Which of 8 crystals of space group Pmm2 has a volume per atom of 15.099 Å³, within 0.500 Å³? We calculate the volume per atom one candidate at a time with SevenNet-0 in SevenNet 0.13.0.

Each candidate's mean atomic mass, already known, appears in the table below.

<table>
<tr><th>candidate</th><th>mean atomic mass (u)</th></tr>
<tr><td>Si4Ge3Sn</td><td>56.1</td></tr>
<tr><td>LiTi2AlO6</td><td>22.6</td></tr>
<tr><td>Li3Ag3Sn2</td><td>72.7</td></tr>
<tr><td>KTlSeO</td><td>84.6</td></tr>
<tr><td>Ta2Se5</td><td>108.1</td></tr>
<tr><td>GaIn7N8</td><td>61.6</td></tr>
<tr><td>Sr2ZrTiO6</td><td>41.0</td></tr>
<tr><td>Sr2TaBiO6</td><td>66.1</td></tr>
</table>

For crystals of space group Pmm2, earlier results indicate that the volume per atom is mostly larger where the mean atomic mass is higher, and the search made use of this.

Starting with Ta2Se5, the calculated volume per atom is 26.683 Å³. With the result too high, the search moves to Si4Ge3Sn, whose mean atomic mass of 56.1 u is lower, and obtains 23.107 Å³. To bring the result down, we choose a crystal with a lower mean atomic mass, LiTi2AlO6 at 22.6 u, which gives 13.441 Å³. Since the result lies below the target, we turn to a crystal with a higher mean atomic mass, namely Sr2ZrTiO6 (41.0 u), which yields 13.836 Å³. Taken together, the results so far and the rule that guided the search place the wanted crystal at a mean atomic mass between 41.0 u and 56.1 u, yet none of the candidates still untried falls in that interval. The closest result came from Sr2ZrTiO6, at 13.836 Å³, and the search ends here after four runs.